### Searching crystals that contain rhodium for a target density of states near the Fermi level

Our goal is a density of states near the Fermi level of 0.7 states/eV per atom, within 0.1 states/eV per atom, among 8 crystals that contain rhodium. We run TM in VASP on one candidate at a time. For each candidate, the volume per atom is known from previous calculations:

```
candidate              volume per atom (Å³)
NbPtRh2 (P4/mmm)                       14.7
PtRhSi (half-Heusler)                  14.7
TaRh3 (Cu3Au type)                     14.4
Cu3Rh (Cmmm)                           12.1
AlCuRh2 (P4/mmm)                       12.9
CuRh2 (I4/mmm)                         13.1
RhIr (R-3m)                            13.9
RhIrWMo (Pmmm)                         14.7
```

Among crystals that contain rhodium, a larger volume per atom mostly goes with a lower density of states near the Fermi level, according to earlier results. That helps us decide which candidate to try. First we calculate AlCuRh2 and get 1.0 states/eV per atom. The value is above the target, so we go to a larger volume per atom. RhIr, with 13.9 Å³, gives 1.1 states/eV per atom. The result for RhIr breaks the rule of thumb, a reminder that the volume per atom is not the only factor. The search continues. To bring the result down, we choose NbPtRh2, whose volume per atom of 14.7 Å³ is larger. Its result is 0.7 states/eV per atom. This is the crystal we were looking for, so the search stops here.